### Search over biaxial strain in the (001) plane for a target volume per atom of Cs2AgBiBr6 (Fm-3m)

Runs with PBEsol in GPAW were carried out on Cs2AgBiBr6 (Fm-3m) to find the biaxial strain in the (001) plane that gives a volume per atom of 34.014 Å³, within 0.050 Å³. Only the settings -2.4, -1.6, -0.8 and 0 % are available for the runs.

A first run was made at 0 %, giving 35.081 Å³. Because stretching a crystal usually gives it more volume, a value that is too high indicates on which side the next setting should lie. The run is therefore made with −1.6 %. It gives 34.389 Å³. Drawing a straight line through the last two results gives about −2.47 % for the target. At −2.4 %, the nearest setting available, 34.049 Å³ was found. The value is accepted, since it falls within the tolerance of the target. The search ends after three runs.